Question: which biaxial strain in the (001) plane gives CaZnO2 (Pmmn) a band gap of 2.893 eV, within 0.020 eV? It is answered by runs with vdW-DF2 in SIESTA. All structures come from an earlier relaxation with PBEsol, a different method. The setting must be one of -2.4, -1.2, 0, +1.2 and +2.4 %, as no other runs are possible.

The first run, at 0 %, gives 2.815 eV. One run cannot tell which way raises the value, so the next is at +2.4 %. It gives 2.629 eV. By a linear estimate from the last two runs, the target lies near −1.0 %. The closest setting available, −1.2 %, gives 2.887 eV. Here the result meets the target of 2.893 eV within the tolerance, and the search is finished.